## Exercise: finding a wanted electron affinity among films with (100) faces

Problem: which of 10 films with (100) faces has an electron affinity of 4.0 eV, within 0.1 eV? We calculate the electron affinity one candidate at a time, with PBEsol in VASP. Earlier calculations give the band gap of each candidate. The table below lists these values.

```
candidate       crystal structure   film  band gap (eV)
InB2P3(100)                  Imm2  3.4 Å            1.5
TaNbO5(100)                Pmn2_1  3.8 Å            2.8
AlGa2As3(100)                Imm2  4.0 Å            1.6
BaCO3(100)                   C2/m  6.7 Å            3.9
Zn3Te2Se(100)                Imm2  6.3 Å            1.6
TiCdCu2S4(100)              I-42m  8.2 Å            0.6
AlGa4P5(100)                I-4m2  7.7 Å            1.1
CsRbSe(100)                P4/nmm  8.6 Å            1.5
VBS4(100)                     I-4  5.1 Å            0.4
NbNO(100)                  I4_1md  5.9 Å            1.2
```

Among films with (100) faces, a larger band gap mostly goes with a smaller electron affinity. This is known from earlier results. It helps us choose the next candidate. The search begins with AlGa4P5(100), which gives 4.3 eV. The result exceeds the target. The next candidate should have a larger band gap. We take NbNO(100), whose band gap is 1.2 eV, and obtain 5.0 eV. The result for NbNO(100) moved away from the target. This goes against the rule of thumb. Clearly the band gap is not all that counts. We continue the search. We are above the target. We therefore move to a larger band gap. The candidate AlGa2As3(100) has 1.6 eV and gives 3.8 eV. That value is too low. A smaller band gap should help, so we try InB2P3(100) (1.5 eV). The result is 4.0 eV. That is close enough to 4.0 eV. This crystal is our answer.